Using VASP with PBEsol, we determine the biaxial strain in the (0001) plane at which the density of Y2Sc5N7 (R-3m) comes to 4.981 g/cm³, allowing a tolerance of 0.009 g/cm³. Runs are limited to -2.25, -1.5, -0.75 and 0 %, and no intermediate settings are available.

The initial calculation at 0 % yields 4.926 g/cm³. So far the value is too low. It is known that stretching a crystal usually lowers its density. The search therefore moves to −1.5 %, which gives 5.040 g/cm³.

Drawing a straight line through the two most recent points gives about −0.72 % for the target. The closest setting we can use is −0.75 %, and it yields 4.982 g/cm³. The target value is thus reached within the tolerance, and the search ends at this point.